**Search over biaxial strain in the (110) plane for a target volume per atom in Ba2HfO4 (I4/mmm)**

This search fixes the biaxial strain in the (110) plane for which Ba2HfO4 (I4/mmm) reaches a volume per atom of 16.947 Å³, give or take 0.020 Å³. Calculations: MACE-MPA-0, MACE. We can run the calculations only at -1, -0.5, 0, +0.5 and +1 %.

Starting point -0.5 %. Result: 17.051 Å³. We know that stretching a crystal usually gives it more volume. With the value too high, the next setting is -1 %, and it returns 16.942 Å³. This meets the target of 16.947 Å³, so no further runs are needed.